A target defect formation energy sought within point defects in crystals that contain oxygen

This entry records the search for a crystal, among 12 point defects in crystals that contain oxygen, with a defect formation energy of 3.25 eV, within 0.40 eV. The defect formation energy is calculated with PBEsol in VASP, one candidate at a time.

Earlier calculations provide the outward shift of the neighbours for every candidate, as given in the following table.

| candidate | crystal structure | defect | mean outward shift of neighbours (Å) |
|---|---|---|---|
| Nb2CO | R-3m | O vacancy, cell of 27 atoms | -0.2 |
| LaYNb2O8 | C2 | O vacancy (site 4 of 4), cell of 23 atoms | -0.1 |
| Na2TaNbO6 | R-3 | Na-on-Ta antisite, cell of 40 atoms | 0.2 |
| V2NiTe2O10 | P-1 | O vacancy (next to 1 Te and 2 V), cell of 29 atoms | -0.1 |
| Zr3SiO8 | P-43m | Si vacancy, cell of 47 atoms | 0.3 |
| Ir3RuO8 | Immm | O vacancy (site 1 of 3), cell of 23 atoms | -0.1 |
| Ni3TeO6 | R3 | Ni vacancy (site 2 of 3), cell of 39 atoms | 0.1 |
| Ba3Ti2TaO9 | P4/mmm | O vacancy (site 2 of 4), cell of 29 atoms | 0.1 |
| BaSnO3 | P4/mmm | O vacancy (site 2 of 2), −3% biaxial strain in the (001) plane, cell of 29 atoms | -0.3 |
| Ta2CoO6 | P4_2/mnm | O vacancy (site 1 of 2), cell of 35 atoms | 0.1 |
| YTaGe2O8 | I-4m2 | Ge vacancy (site 2 of 2), cell of 35 atoms | 0.1 |
| ZrHfTi2O8 | I-4 | O vacancy (site 2 of 2), cell of 23 atoms | -0.1 |

In earlier results for point defects in crystals that contain oxygen, those with a larger outward shift of the neighbours have, for the most part, a higher defect formation energy. The selection of candidates takes this into account. For the first candidate, the O vacancy in ZrHfTi2O8, the calculation yields 5.58 eV. With the value too high, the O vacancy in Nb2CO is chosen next for its smaller outward shift of the neighbours of -0.2 Å. The calculation returns 3.01 eV. This is close enough to the target of 3.25 eV, and the search concludes with this crystal after two runs.